The task is to find a crystal among 11 crystals of the CsCl type whose longitudinal speed of sound is 5.54 km/s. A deviation of 0.09 km/s is allowed. We calculate one candidate after another with PET-OMAD-S in UPET. For each candidate, the mean nearest-neighbour distance is already known from previous calculations. The table collects them.

| candidate | mean nearest-neighbour distance (Å) |
|---|---|
| TaV | 2.709 |
| MgHg | 2.975 |
| ZrZn | 2.850 |
| YAg | 3.101 |
| WMo | 2.721 |
| GaRu | 2.588 |
| RuGe | 2.595 |
| ScCu | 2.779 |
| RbCl | 3.366 |
| AlRh | 2.572 |
| ReW | 2.701 |

The choice is guided by earlier results for crystals of the CsCl type. In those, the mean nearest-neighbour distance and the longitudinal speed of sound mostly move in opposite directions. A larger mean nearest-neighbour distance therefore points to a lower longitudinal speed of sound. First comes MgHg. The calculated longitudinal speed of sound is 2.80 km/s. The last result is too low. We therefore try AlRh, whose mean nearest-neighbour distance of 2.572 Å is smaller. This gives 6.26 km/s. A linear estimate from the last two results points to a mean nearest-neighbour distance near 2.656 Å. The closest remaining candidate is ReW (2.701 Å). The result is 4.72 km/s. A straight line through the last two results puts the target at a mean nearest-neighbour distance of about 2.632 Å. Of the remaining candidates, RuGe comes nearest, with 2.595 Å. It gives 5.55 km/s. The tolerance is met. We have found the crystal we were looking for.